# Finding the biaxial strain in the (001) plane that gives TiAl (P4/mmm) the wanted density

Using the unnamed code with r2SCAN, I searched for the biaxial strain in the (001) plane at which the density of TiAl (P4/mmm) comes to 3.93 g/cm³, within 0.01 g/cm³. For this check, the available settings are -3, -1.5, 0, +1.5 and +3 %, so the answer has to come from one of those.

The first calculation, at 0 %, gives 3.87 g/cm³. Stretching a crystal usually lowers its density. Given that the value is too low, -3 % is the sensible next setting, and it gives 3.99 g/cm³.

A straight line through the last two runs reaches the target at about -1.5 %. The nearest available setting is -1.5 %, which gives 3.93 g/cm³. Good enough. The search ends here, after three runs in total.